**Search of crystals of four elements for a set value of effective electron mass**

An effective electron mass of 0.54 mₑ, to within 0.03 mₑ, is sought among 11 crystals of four elements. Each candidate in turn is calculated with r2SCAN+rVV10 in VASP.

For each candidate, the band gap is already known from previous calculations and is tabulated below.

| candidate | band gap (eV) |
|---|---|
| ScAl4GaN6 (P3m1) | 3.004 |
| ScGeBi3S7 (P3m1) | 1.159 |
| MgHfGe2O5 (P3m1) | 1.222 |
| YSc2InN4 (P2/m) | 1.185 |
| GaB5P3N3 (Amm2) | 0.794 |
| Mg2ZnGe3O6 (Pm) | 1.372 |
| GeSb2Te2Se2 (R3m) | 0.597 |
| ScGaTeSe2 (R3m) | 0.445 |
| SnBiSbTe4 (R-3m) | 0.540 |
| Ni2P2Se3S3 (R3) | 1.301 |
| Mg2SiGeO6 (R3) | 5.542 |

The choice is guided by earlier results for crystals of four elements: within that group, those with a larger band gap mostly show a larger effective electron mass.

1. For ScAl4GaN6, the first candidate, the effective electron mass comes out at 1.02 mₑ.
2. Since the result exceeds the target, ScGeBi3S7 is chosen next for its smaller band gap of 1.159 eV. Its value is 0.25 mₑ.
3. The last two results, taken on a straight line, point to a band gap of about 1.854 eV. Of those still untried, Mg2ZnGe3O6 (1.372 eV) lies closest, and it gives 0.54 mₑ.

This crystal matches the target within the tolerance and is the one sought.